Question: which of 10 crystals that contain beryllium has a formation energy of -0.924 eV/atom, within 0.030 eV/atom? Method: PBE in SIESTA, one candidate per run. Below is the volume per atom for every candidate. These values were calculated earlier.

```
candidate    structure  volume per atom (Å³)
K2Be2BiAs        P-6m2                 26.05
BeSiN2           P-6m2                  9.74
TaBe12          I4/mmm                  8.56
La2Be3Sb4        P-6m2                 29.65
Mg2Be2TeSe3        R3m                 24.06
BaBeSe2           P3m1                 30.08
BeTe         rock salt                 18.81
ZrBe12          I4/mmm                  9.00
La2Be3P4         P-6m2                 22.21
BaBeS2            P3m1                 26.42
```

Within crystals that contain beryllium, the formation energy is mostly lower where the volume per atom is larger. Earlier results show this trend. It guides which candidate comes next.

TaBe12 is calculated first. It gives -0.152 eV/atom. The result is above the target. The next candidate should have a larger volume per atom. K2Be2BiAs, at 26.05 Å³, gives -0.165 eV/atom. Above the target. The search turns to La2Be3Sb4, whose volume per atom is 29.65 Å³, a larger value. Its result is -0.205 eV/atom. This is too high. A crystal with a larger volume per atom is next: BaBeSe2, with 30.08 Å³. It gives -0.907 eV/atom. This crystal is the match. The search took four runs.